At what pressure is the elastic constant C11 of BP (zinc blende) equal to 370.96 GPa, within 4.00 GPa? PBEsol calculations in Quantum ESPRESSO 7.5 give the answer. Calculations can be done at 0, 5, 10 and 20 GPa and at no other setting.

At 0 GPa the result is 346.69 GPa. Starting at the extreme setting left a value that is too low. Every remaining setting lies on one side. The next run uses 10 GPa and gives 390.27 GPa. By a straight line through the last two points, the target lies at about 5.6 GPa. 5 GPa is the nearest setting and gives 369.02 GPa. That result is close enough to 370.96 GPa. The search stops after three runs.